Which of the crystals of three elements came closest to the wanted density

Which of 16 crystals of three elements had a density of 5.537 g/cm³, within 0.300 g/cm³? To find out, we calculated the density of one candidate at a time, using MS-B86bl in VASP. The mean atomic mass of each candidate was known beforehand and is listed below.

```
candidate         structure  mean atomic mass (u)
Zn3Te2Se               Imm2                  88.4
LiAlTe2               I-42d                  72.3
TaNiGe               P6_3mc                 104.1
ZrNiGe               P6_3mc                  74.2
SrTiO3                  R-3                  36.7
BaSnO3     cubic perovskite                  60.8
GaAlN2               Pmn2_1                  31.2
SiPb6O8               F-43m                  93.3
LiNbO3                  R3c                  29.6
Mg3Te2Se               Immm                  67.8
MgAuAs               P6_3mc                  98.7
MnCo2Pb             Heusler                  95.0
Y6Al2O                Fm-3m                  67.0
Pd3RuSi8              Pm-3m                  53.8
Ti2IrSi2             P4/mbm                  68.8
Cu3AsS4               P-43m                  49.2
```

Among crystals of three elements, a higher mean atomic mass had mostly gone together with a higher density in earlier results. This pattern helped us decide which candidate to try.

The first candidate was TaNiGe, and its density came out as 12.168 g/cm³. This was too high, so next we chose a crystal with a lower mean atomic mass: SrTiO3, whose mean atomic mass is 36.7 u. It gave 4.462 g/cm³. We drew a straight line through the last two results. It reached the target at a mean atomic mass of about 46.1 u, so we took Cu3AsS4, the closest remaining candidate at 49.2 u. It gave 4.410 g/cm³. With Cu3AsS4 the value went the wrong way, even though the rule of thumb said otherwise. The mean atomic mass was clearly not the only factor. We kept searching. Since the value was too low, the next candidate needed a higher mean atomic mass. We took BaSnO3 (60.8 u), which gave 6.981 g/cm³. From a linear estimate through the last two points, the target lay near a mean atomic mass of 54.3 u. The nearest candidate left was Pd3RuSi8, with 53.8 u. Its result was 5.741 g/cm³. Since this matched the target of 5.537 g/cm³ closely enough, we had found the crystal we wanted.